The aim was to find which of 10 crystals that contain molybdenum has a Fermi velocity of 5.355 ×10⁵ m/s to within 0.100 ×10⁵ m/s. Candidates were calculated one after another with VASP at the TPSS level. Prior to these calculations, all structures were relaxed at the PBEsol level. The mean atomic mass of each candidate, which is already known, is listed in the following table.

```
candidate,structure,mean atomic mass (u)
WMo2,Fmmm,125.2
TaNbMo2,P2/m,116.4
TiNbMo2,P2/m,83.2
NbMo,R-3m,94.4
CoRuWMo,Pmmm,109.9
TaW2Mo,Pmmm,161.1
IrMo,Pmma,144.1
AgMo,WC type,101.9
NbMoN2,P-6m2,54.2
NbVMo2,P2/m,83.9
```

Candidates were selected with the help of earlier results for crystals that contain molybdenum, which show that a higher mean atomic mass mostly coincides with a higher Fermi velocity.

For TiNbMo2, the first candidate, the Fermi velocity was calculated as 3.928 ×10⁵ m/s. A crystal with a higher mean atomic mass was required, since the result was too low. For TaNbMo2, with 116.4 u, the calculation yielded 6.193 ×10⁵ m/s. According to a linear estimate, the target corresponded to a mean atomic mass of about 104.1 u. The next candidate was AgMo (101.9 u), which gave 6.018 ×10⁵ m/s. The result lay above the target. Accordingly, a candidate with a lower mean atomic mass was selected, namely NbVMo2 (83.9 u), which gave 5.336 ×10⁵ m/s. Since this result lies within the tolerance, the search was concluded with this crystal.